## A target defect formation energy among point defects in crystals that contain rhenium

The aim is to find, among 13 point defects in crystals that contain rhenium, one with a defect formation energy of 8.019 eV, within a tolerance of 0.300 eV. The calculations use r2SCAN in VASP and are done one candidate at a time. We already have the maximum shift of a host atom of every candidate from earlier calculations. These values are:

| candidate | crystal structure | defect | max. shift of a host atom (Å) |
|---|---|---|---|
| ReO3 | ReO3 type | Re vacancy, cell of 31 atoms | 0.111 |
| ReSeS | F-43m | S-on-Se antisite, cell of 24 atoms | 0.035 |
| ReWO6 | Cmmm | O vacancy (site 2 of 6), cell of 23 atoms | 0.356 |
| IrRe3 | I4/mmm | Ir-on-Re antisite (site 1 of 2), cell of 32 atoms | 0.019 |
| AgReO4 | I4_1/a | Ag vacancy, cell of 23 atoms | 0.273 |
| AlRe2B2 | Cmmm | B vacancy, cell of 24 atoms | 0.110 |
| ReTeS | F-43m | H interstitial, cell of 25 atoms | 0.086 |
| ReB2 | P6_3/mmc | B vacancy, cell of 53 atoms | 0.044 |
| Cs2ReCl6 | Fm-3m | Re vacancy, cell of 35 atoms | 0.648 |
| ReW2O9 | Cmmm | O vacancy (site 4 of 4), cell of 23 atoms | 0.236 |
| Re2C | P6_3/mmc | Re vacancy, cell of 23 atoms | 0.116 |
| ReMo3 | P4/mmm | Mo vacancy (next to 8 Mo), cell of 31 atoms | 0.032 |
| Hf9Re4O3 | P6_3/mmc | Hf-on-Re antisite (next to 6 Hf and 6 Re), cell of 32 atoms | 0.037 |

We rely on a trend seen in earlier results for point defects in crystals that contain rhenium. Those with a larger maximum shift of a host atom mostly have a higher defect formation energy.

1. We start with the O vacancy in ReW2O9. Its defect formation energy is 4.418 eV.
2. Too low. Moving to a larger maximum shift of a host atom, the search takes the O vacancy in ReWO6, at 0.356 Å, which returns 4.182 eV.
3. With the O vacancy in ReWO6 the value moved the wrong way, despite its maximum shift of a host atom. Other factors matter too, and the search goes on. Since the value falls short of the target, the Re vacancy in Cs2ReCl6 was taken next because of its larger maximum shift of a host atom of 0.648 Å. The result is 8.225 eV.

That matches the target of 8.019 eV, so this crystal is the one sought.